This section finds the pressure that gives Sc3InN4 (Pm-3m) a maximum zone-centre phonon frequency without LO shift of 563.4 cm⁻¹, within 3.0 cm⁻¹. All runs used LDA as implemented in VASP. Only 0, 5, 10, 15 and 20 GPa are available as settings for the runs.

The run at 0 GPa gives 543.7 cm⁻¹. Since the first run used an extreme setting and came out too low, the search could only continue in one direction. 5 GPa was next and gave 561.5 cm⁻¹. This is within the tolerance, and the search ends.